We want the biaxial strain in the (0001) plane that brings the strain normal to the plane of ZrHf2MoN4 (P3m1) to −0.7 %, give or take 0.1 %. Calculations with PBEsol, run in the unnamed plane-wave code, are used to find it. The set-up allows -2, -1, +1 and +2 % only, so any answer has to come from one of these.

The first run, at +2 %, gives −1.5 %. Because a crystal that is stretched in a plane usually gets thinner across it, and the current value is too low, +1 % is the setting to try next. It gives −0.7 %. This meets the target of −0.7 % to within the tolerance, and the search ends.